Finding the share of S replaced by P that gives InS (sheet) a desired gap between filled and empty levels

This section seeks the share of S replaced by P at which InS (sheet) attains a gap between filled and empty levels of 0.413 eV, to within 0.090 eV, using r2SCAN as implemented in VASP. Calculations are available only at 0, 5.56, 12.5 and 25 %, so the answer can be given only in terms of these settings.

The first run, at 5.56 %, gives 0.651 eV.

The value lies above the target, but one run alone cannot show which way to go, and a second run at 12.5 % therefore follows. It gives 0.429 eV.

This falls within the tolerance around the target of 0.413 eV, so the search closes after two runs.